Searching crystals that contain titanium for a chosen maximum zone-centre phonon frequency without LO shift

The question: which of 12 crystals that contain titanium has a maximum zone-centre phonon frequency without LO shift of 359.83 cm⁻¹, within 10.00 cm⁻¹? The maximum zone-centre phonon frequency without LO shift is calculated with PET-OMat-S in UPET, for one candidate at a time.

The table shows the volume per atom for every candidate, taken from earlier calculations.

| candidate | structure | volume per atom (Å³) |
|---|---|---|
| HfTiSi2 | Pmmm | 16.24 |
| TiVSi2 | Immm | 13.83 |
| TiTaNb5N7 | I4mm | 10.83 |
| La2TiBiO6 | Fm-3m | 14.95 |
| Ti3Sn | Cu3Au type | 17.99 |
| YTiS3 | cubic perovskite | 20.38 |
| Ti2CoSi | F-43m | 13.62 |
| Zr3HfTi2N6 | Cm | 11.29 |
| Ti3PtSi4 | Pm | 14.98 |
| Ti3Co3SiGe2 | P-6 | 13.52 |
| Ti3Ru7W3 | R3m | 15.23 |
| Ti3Nb2N5 | Immm | 10.20 |

For crystals that contain titanium, earlier results link volume per atom and maximum zone-centre phonon frequency without LO shift. Where the volume per atom is larger, the maximum zone-centre phonon frequency without LO shift is mostly lower. That steers the search.

TiVSi2 comes first. Its maximum zone-centre phonon frequency without LO shift is 401.42 cm⁻¹. That is too high. So we pick a crystal with a larger volume per atom: La2TiBiO6, whose volume per atom is 14.95 Å³. It gives 741.59 cm⁻¹. This goes the wrong way. La2TiBiO6 breaks the rule of thumb, which shows that the volume per atom alone does not decide. The search continues. A larger volume per atom should bring the value down. So we try Ti3Sn, at 17.99 Å³. The result is 230.95 cm⁻¹. The last two results, joined by a straight line, point to a volume per atom of roughly 17.22 Å³. Next: HfTiSi2 (16.24 Å³), result 355.84 cm⁻¹. This crystal meets the target of 359.83 cm⁻¹. The search is complete.